The goal is to find which of 13 crystals of space group P4/mmm that contain nickel has a density of 8.334 g/cm³, within 0.200 g/cm³. The density is calculated with LDA in VASP 6.6.1, one candidate at a time.

Each candidate has a known mean atomic mass. These values are given below.

| candidate | mean atomic mass (u) |
|---|---|
| NiAgIr2 | 138 |
| NiMo | 77 |
| LiNiCu2 | 48 |
| AlNi6Si | 51 |
| In2CoNi | 87 |
| CoNiC2 | 35 |
| Fe3Co2Ni | 57 |
| MnNi | 57 |
| CoNi3Si8 | 38 |
| CoNiSi2 | 43 |
| Al4CoNi | 38 |
| Al8CoNi3 | 38 |
| MnAl2Ni | 42 |

Among crystals of space group P4/mmm that contain nickel, a higher mean atomic mass mostly goes with a higher density. This is known from earlier results. It helps us choose the next candidate.

The first crystal to be calculated is NiAgIr2. It gives 16.860 g/cm³.

The last result is above the target. So I looked for a lower mean atomic mass. Fe3Co2Ni has a mean atomic mass of 57 u and gives 9.010 g/cm³.

Following a linear estimate, the target should lie at a mean atomic mass of about 50 u. No remaining crystal is closer to this than AlNi6Si, at 51 u. Its result is 8.172 g/cm³.

The result lies within the tolerance. This crystal is the answer, found after three runs.